This search covers 9 crystals that contain arsenic. The target band gap is 4.40 eV, with a tolerance of 0.03 eV. One candidate at a time is calculated with PBE, using GPAW. All structures had already been relaxed with r2SCAN. This is a different method from the one used for the values.

The following table gives one known value per candidate, the mean atomic mass.

| candidate | structure | mean atomic mass (u) |
|---|---|---|
| BAsO4 | P3_121 | 24.95 |
| In6Sb5As | Cm | 114.39 |
| BaZnAsF | P4/nmm | 74.16 |
| LiAsSe2 | Cc | 59.95 |
| Ta2Nb2AsP3 | Pmm2 | 89.44 |
| Ag3Bi2AsSe6 | P-3m1 | 107.53 |
| Al6SbAs2P3 | Pm | 43.87 |
| KSn2AsBr2 | P-6m2 | 85.21 |
| GaAs | wurtzite | 72.32 |

For crystals that contain arsenic, earlier results link mean atomic mass and band gap. When the mean atomic mass is higher, the band gap is mostly smaller. This guides the search. Al6SbAs2P3 is the first candidate. It gives a band gap of 0.69 eV. The value is too low. We therefore choose a crystal with a lower mean atomic mass. That crystal is BAsO4, with 24.95 u. It gives 4.39 eV. The value meets the target of 4.40 eV. The search ends with this crystal.